### Biaxial strain in the (110) plane and the volume per atom of MgIn4HgS8 (F-43m)

Calculations with MACE-MPA-0 in MACE were used to find at which biaxial strain in the (110) plane the volume per atom of MgIn4HgS8 (F-43m) came to 24.702 Å³, within 0.060 Å³. Runs were possible only at 0, +1.5, +3 and +4.5 %.

The first calculation was done at 0 % and gave 23.455 Å³. The last value was too low. The next setting, +3 %, was taken from the side indicated by the fact that stretching a crystal usually gives it more volume, and the run gave 24.274 Å³. A straight line through the last two runs reached the target at about +4.6 %. The nearest available setting was +4.5 %, which gave 24.740 Å³. That value was close enough to 24.702 Å³, and the search stopped there, having taken three runs.